At which biaxial strain in its plane does GaIn5Te2Se4 (single layer) have a mean nearest-neighbour distance of 2.6421 Å, within 0.0020 Å? This is determined with PBEsol calculations in GPAW. The available settings are limited to -3, -1.5, 0, +1.5 and +3 %. No other values can be run.

At +3 %, the result is 2.6663 Å. Stretching a crystal usually moves its atoms apart. As the value is too high, 0 % is the next setting to try. It gives 2.6413 Å. This meets the target: 0 % gives 2.6413 Å, after two runs.